**Search among single layers that contain selenium for a target electron affinity**

The search covers 15 single layers that contain selenium. Electron affinity is calculated successively with HSE06@PBE in GPAW until a value within 0.060 eV of 3.969 eV is found. Structure relaxation was carried out with PBE+D3(BJ) prior to the calculations reported here. Earlier calculations give the following band gap for each candidate.

\begin{tabular}{lr}
\hline
candidate & band gap (eV) \\
\hline
Ga3InSe2S2 & 2.8 \\
AlGaIn2Se6 & 1.9 \\
WSe2 & 2.2 \\
SrSbSe3 & 2.1 \\
Ta2Se5 & 1.6 \\
ZrHfSeS3 & 1.7 \\
W2MoSe2S4 & 2.3 \\
ZrHf3Se7S & 1.3 \\
GaIn2Se2S & 2.3 \\
HfSn2SeS5 & 1.4 \\
Bi4Te4SeS & 1.4 \\
Hf4Se5S3 & 1.5 \\
ZnCd3Se4 & 2.9 \\
HgSnSe2 & 2.0 \\
GaSe & 2.9 \\
\hline
\end{tabular}

The choice of the next candidate follows a trend seen in earlier results for single layers that contain selenium: a larger band gap mostly comes with a smaller electron affinity.

For ZnCd3Se4, the first candidate, the calculation gives 3.788 eV. This is too low, so a crystal with a smaller band gap is next: W2MoSe2S4, with 2.3 eV. It gives 3.371 eV. With W2MoSe2S4, the search moved away from the target, showing that band gap is not all that counts. Since the value is below the target, ZrHfSeS3 is chosen for its smaller band gap (1.7 eV). Result: 4.781 eV. Linear estimate from the last two results: band gap ≈ 2.0 eV. Nearest remaining candidate: HgSnSe2 (2.0 eV), result 4.003 eV. This crystal fits the search, which ends after four runs.